### Target mean nearest-neighbour distance among crystals that contain lead

The search covers 9 crystals that contain lead and looks for a mean nearest-neighbour distance of 2.20 Å within 0.03 Å. Each candidate is calculated in turn with PBEsol in VASP 6.6.1. Candidates and their known mean atomic mass:

```
candidate   structure  mean atomic mass (u)
ZnPb3Se4        Pm-3m                 125.4
InCdPtPb        F-43m                 157.4
Ca3CdPt3Pb       R-3m                 128.1
SrSn2PbO6      P4/mmm                  62.8
TiPb2O4        I4/mmm                  75.2
HgPbSe2          R-3m                 141.4
Fe4Si3Pb           R3                  64.4
LaNbPb2O6       Fm-3m                  74.2
MnAlPb         P4/nmm                  96.4
```

Among crystals that contain lead, earlier results show that a higher mean atomic mass mostly goes with a larger mean nearest-neighbour distance. This guides the choice of candidates.

1. Ca3CdPt3Pb comes first and gives 2.91 Å.
2. The result lies above the target, so the search moves to a lower mean atomic mass. SrSn2PbO6, at 62.8 u, gives 2.20 Å.

The crystal therefore meets the target 2.20 Å, which completes the search.